The biaxial strain in the (001) plane is varied for GaAs (zinc blende). The aim is a strain normal to the plane of 1.2 %, with a tolerance of 0.1 %. GPAW computes each run with RPBE. Only the following settings can be computed: -1.5, -0.75, +0.75 and +1.5 %.

We start at -0.75 %. The result is 0.6 %. The value so far is too low. We know that a crystal that is stretched in a plane usually gets thinner across it. The next setting is therefore -1.5 %. It gives 1.2 %. Target reached: at -1.5 %, the value is 1.2 %. The search needed two runs.